Among 12 crystals that contain aluminium, we searched for one with an effective hole mass of 0.305 mₑ, within 0.020 mₑ, calculating one candidate at a time with GPAW 26.7.0 at the PBE+D3(BJ) level. Prior to these calculations, all structures were relaxed with PBE.

The band gap of each candidate is known from earlier calculations and is listed in the following table.

\begin{tabular}{lrr}
\hline
candidate & structure & band gap (eV) \\
\hline
AlGa5SbP5 & Cm & 0.3 \\
AlIn2As2P & Cm & 0.5 \\
AlGaInP3 & Imm2 & 1.4 \\
AlInSbP & Cm & 0.4 \\
Al4GaInB2P8 & Pm & 0.8 \\
Al6SbAs3P2 & Cm & 1.3 \\
AlAs & wurtzite & 1.7 \\
AlGa5As3P3 & Pm & 1.0 \\
Lu2AlGaO6 & R3 & 4.0 \\
Al2InAsP2 & P3m1 & 0.8 \\
Al5Sb2As2P & Cm & 0.9 \\
AlGaS3 & R-3 & 1.4 \\
\hline
\end{tabular}

The choice among the candidates is guided by earlier results for crystals that contain aluminium, in which a larger band gap mostly came with a larger effective hole mass. For the first candidate, AlInSbP, the calculation gives 0.124 mₑ. Since the result falls short of the target, we moved to a larger band gap and calculated Al4GaInB2P8 (0.8 eV), obtaining 0.296 mₑ. As this value agrees with 0.305 mₑ within the tolerance, this is the crystal sought, and the search ends here.